How the density of states near the Fermi level of CoMo (P4/mmm) depends on thickness of a film with (101) faces

At what thickness of a film with (101) faces does the density of states near the Fermi level of CoMo (P4/mmm) come to 1.26 states/eV per atom, to within 0.02 states/eV per atom? I looked for it with PBEsol, run in VASP 6.6.1. The settings available to me are 4.3, 8.5, 12.8 and 17 Å, and nothing in between.

At 4.3 Å, the first result is 1.35 states/eV per atom.

My first run sat at the very end of the available settings. Its value came out too high. So the search can only move in one direction. I ran 12.8 Å next. The result is 0.99 states/eV per atom.

The results at 4.3 Å and 12.8 Å bracket the target. The next run was at 8.5 Å, in between, and gives 1.25 states/eV per atom.

This is close enough to 1.26 states/eV per atom. The search ends after three runs.

This table gives each run in the order I made it.

| thickness (Å) | DOS within 0.2 eV of the Fermi level (states/eV per atom) |
|---|---|
| 4.3 | 1.35 |
| 12.8 | 0.99 |
| 8.5 | 1.25 |